**Finding the biaxial strain in the (0001) plane that gives AlGaAsN (P3m1) a specified density**

For AlGaAsN (P3m1), the biaxial strain in the (0001) plane is sought at which the density equals 4.572 g/cm³ within a tolerance of 0.010 g/cm³. The calculations are done with PBE in VASP 6.6.1. A run may be performed at each of the settings -1, 0, +1 and +2 %, but at no other setting.

The first run, at 0 %, gives 4.504 g/cm³. It is known that stretching a crystal usually lowers its density. As the value so far is too low, the next setting lies on the side this indicates, and the run at -1 % gives 4.570 g/cm³. This result is acceptable within the tolerance, which ends the search.